**Searching among crystals that contain phosphorus for a wanted effective electron mass**

Which of 10 crystals that contain phosphorus has an effective electron mass of 0.11 mₑ, within 0.01 mₑ? To find out, I calculated the effective electron mass for one candidate at a time. I used PBEsol in VASP. For each candidate, the minimum direct gap is already known from earlier work. The table shows these values.

| candidate | structure | minimum direct gap (eV) |
|---|---|---|
| Ca2PBr | R-3m | 1.70 |
| Al6Sb3AsP2 | Cm | 0.38 |
| Ga5SbAs3P | Cm | 0.32 |
| AlGa4As3P2 | R3m | 0.87 |
| AlInP2 | I-42d | 1.57 |
| Ag6SbPSe6 | R3 | 1.07 |
| Ga2In5P7 | R3m | 0.58 |
| Al3Ga2As4P | R3m | 1.17 |
| Li9P2N | R-3m | 1.40 |
| HgP2 | P4_32_12 | 1.16 |

We use a trend to guide the search. For crystals that contain phosphorus, earlier results link a larger minimum direct gap to a larger effective electron mass in most cases.

First, AlInP2 is calculated. The result is 0.34 mₑ.

This result is too high. So the next candidate should have a smaller minimum direct gap. I chose AlGa4As3P2, with a minimum direct gap of 0.87 eV. It gives 0.09 mₑ.

The last two results define a straight line. On this line, the target lies at a minimum direct gap of about 0.93 eV. The next candidate is Ag6SbPSe6, with 1.07 eV. It gives 0.34 mₑ.

After three runs, no matching crystal was found. The search rule and the earlier results set the expected minimum direct gap between 0.87 eV and 1.07 eV. However, no untried candidate has a minimum direct gap in this interval. The nearest result belongs to AlGa4As3P2, with a value of 0.09 mₑ.